The target is a density of 7.269 g/cm³, with a tolerance of 0.200 g/cm³, and the candidates are 12 crystals that contain cobalt. Their density is calculated one by one with PBE in VASP. The mean atomic mass of every candidate is already known and is listed in the following table.

```
candidate           mean atomic mass (u)
Co9S8 (Fm-3m)                      46.29
Co3Pd (R-3m)                       70.80
GdCo2Ge2 (I4/mmm)                  84.08
V4Co4SiSn3 (P-43m)                 68.64
Nb2Co8CuMo (P-4m2)                 68.06
CoRu (P2/m)                        80.00
Ti2TaCo8W (R3m)                    77.67
MnCoSO (Cm)                        40.48
Al2Tl2CoAu (R-3m)                 119.77
CoNi3Si4 (Pm)                      43.42
TiAl2Co2W (Imm2)                   67.26
Fe8Co7Pt (P4/mmm)                  65.90
```

Earlier results suggest a useful rule for crystals that contain cobalt: where the mean atomic mass is higher, the density is mostly higher as well. The search followed this rule in choosing candidates.

1. For Al2Tl2CoAu, the first candidate, the density is 9.183 g/cm³.
2. As this is above the target, the next candidate is GdCo2Ge2, whose mean atomic mass of 84.08 u is lower. Its calculation yields 8.667 g/cm³.
3. With the result too high, V4Co4SiSn3 is chosen next for its lower mean atomic mass of 68.64 u. It gives 7.343 g/cm³.

The result agrees with the target of 7.269 g/cm³ within the tolerance, and the search among the crystals ends here.